## Share of As replaced by Sb and the formation energy of Ga5As3N2 (C2)

At which share of As replaced by Sb does the formation energy of Ga5As3N2 (C2) reach -0.05 eV/atom, within 0.01 eV/atom? Calculations with MACE-MPA-0 in MACE answer this. The calculations can be done at 0, 33.3, 66.7 and 100 % only.

The search begins at 33.3 %, with a result of -0.15 eV/atom. The value is too low. A single run gives no direction, so we try 0 %. The result is -0.21 eV/atom. A linear estimate from the last two runs points to about 89 %. We run the closest setting, 100 %, and get -0.05 eV/atom. The result lies within the tolerance. No further runs are needed.